# Locating the strain along [001] under uniaxial stress at which SiGe (zinc blende) reaches the wanted mean nearest-neighbour distance

This search fixes the strain along [001] under uniaxial stress for which SiGe (zinc blende) reaches a mean nearest-neighbour distance of 2.408 Å, give or take 0.001 Å. Calculations: HSE06, the unnamed code. We can run the calculations only at 0, +1.2, +2.4 and +3.6 %.

First run at 0 %: 2.404 Å. So far the value is too low, and stretching a crystal usually moves its atoms apart. This points to +2.4 % as the next setting. It gives 2.414 Å. We fit a straight line to the last two runs, which hits the target near +1.0 %. The run at +1.2 %, closest to that, gives 2.408 Å. The result falls within the tolerance, and the search ends.